Target: an electron affinity of 0.82 eV, within 0.10 eV. Candidates: 10 films that contain hydrogen. Method: PBE in GPAW 26.7.0, one calculation per candidate. The table below shows each candidate's band gap, as found in earlier calculations.

```
candidate	crystal structure	film	band gap (eV)
NaH(110)	rock salt	8.5 Å	2.634
RbKH2(11-20)	R-3m	8.3 Å	2.375
Rb3B3H8Cl4(001)	–	10 Å, Cl at the surface	1.313
Cs2HF(11-20)	R-3m	6.6 Å	2.268
LiHF2(11-20)	R-3m	6.1 Å	7.566
Sr3H4Br2(111)	–	10 Å, Br at the surface	2.088
Na4H3F(110)	P4/mmm	4.8 Å	3.277
Sr4HN2F(11-20)	–	8 Å, H at the surface	0.889
Ge5Sn5H4(110)	–	11 Å, H-capped, H at the surface	0.331
SrGa2H2(11-20)	P-3m1	4.4 Å	0.309
```

Among films that contain hydrogen, a larger band gap has mostly gone with a smaller electron affinity in earlier results. That is used here to pick candidates. The first candidate is Sr4HN2F(11-20), with an electron affinity of 1.50 eV. That is too high, so a crystal with a larger band gap is next: Sr3H4Br2(111), whose band gap is 2.088 eV. It gives 4.56 eV. The result for Sr3H4Br2(111) moved away from the target, against the rule of thumb, so band gap is not all that counts. The search goes on. Next, LiHF2(11-20) was chosen for its larger band gap of 7.566 eV, since the previous value was too high. It yields 0.90 eV. That matches 0.82 eV closely enough, so this crystal is the one.